The pressure is sought at which GeO2 (rutile) has a lattice parameter a of 4.3140 Å, within 0.0050 Å, using calculations with LDA in SIESTA. No settings other than 0, 4, 8, 12 and 16 GPa were accessible to the calculations.

The initial run at 0 GPa yields 4.4023 Å.

Since pressure usually shortens the lattice parameters and the present value is too high, 8 GPa is the natural next setting. It yields 4.3426 Å.

A linear estimate from the last two runs puts the target near 11.8 GPa. The closest setting available is 12 GPa, which gives 4.3173 Å.

The search thus ends after three runs, the target of 4.3140 Å being met within the tolerance.